Finding a crystal with a set Debye temperature among crystals of space group P2/m

Among 10 crystals of space group P2/m, we looked for a Debye temperature of 420 K to within 10 K, calculating one candidate at a time with PET-OMat-S in UPET 0.3.1.

The table below gives the known mean atomic mass of each candidate.

```json
[
  {"candidate": "Ta8NbWC10", "mean atomic mass (u)": 92.2},
  {"candidate": "Sc2AlInN4", "mean atomic mass (u)": 36.0},
  {"candidate": "Fe2CoCu", "mean atomic mass (u)": 58.5},
  {"candidate": "Mg3Zn3N4", "mean atomic mass (u)": 32.5},
  {"candidate": "Zr4Si3Ge", "mean atomic mass (u)": 65.2},
  {"candidate": "Al3Ni2Ag", "mean atomic mass (u)": 51.0},
  {"candidate": "LaAlGaAu3", "mean atomic mass (u)": 137.8},
  {"candidate": "Al2NiCu", "mean atomic mass (u)": 44.1},
  {"candidate": "TiTaNb2C4", "mean atomic mass (u)": 57.8},
  {"candidate": "WMo3", "mean atomic mass (u)": 117.9}
]
```

We used a trend from earlier results for crystals of space group P2/m: those with a higher mean atomic mass mostly have a lower Debye temperature.

The first candidate was TiTaNb2C4, and its Debye temperature came out as 659 K.

Since the result was too high, we chose Ta8NbWC10, with a higher mean atomic mass (92.2 u). Its result was 527 K.

Following a straight line through the last two points, we aimed for a mean atomic mass of about 120.1 u. The nearest remaining crystal, WMo3 at 117.9 u, gave 414 K.

So this was the crystal in question, found after three runs.